The task is to find the strain along [111] under uniaxial stress at which Co3Au (Cu3Au type) has a volume per atom of 12.64 Å³, to within 0.02 Å³. Each run uses EAM in LAMMPS. Runs can only be done at 0, +1.5, +3 and +4.5 %. Nothing in between is available.

A first run at 0 % gives a value of 12.61 Å³.

We know that stretching a crystal usually gives it more volume. With the value so far too low, the next setting to try is +1.5 %. It gives 12.69 Å³.

The search ends without a setting inside the tolerance. 12.64 Å³ falls between the results for 0 % and +1.5 %. Closest: 0 %, with 12.61 Å³. Interpolating linearly between the two gives roughly +0.6 %.